**Adjusting biaxial strain in the (001) plane to obtain a given strain normal to the plane for Ta3VO10 (Pm)**

The question is at which biaxial strain in the (001) plane the strain normal to the plane of Ta3VO10 (Pm) reaches 1.4 %, within 0.2 %. I answer it with PET-MAD-S 1.6 calculations in UPET. The protocol allows runs at -3, -1.5, +1.5 and +3 % and at no other settings.

I begin with a run at +1.5 % and obtain -1.3 %.

So far the value is too low. It is known that a crystal that is stretched in a plane usually gets thinner across it. I therefore choose -3 % as the next setting and obtain 2.5 %.

The linear estimate from the last two runs is about -1.7 %. The closest setting is -1.5 %. It gives 1.3 %.

This is close enough to 1.4 %, so no further run is needed.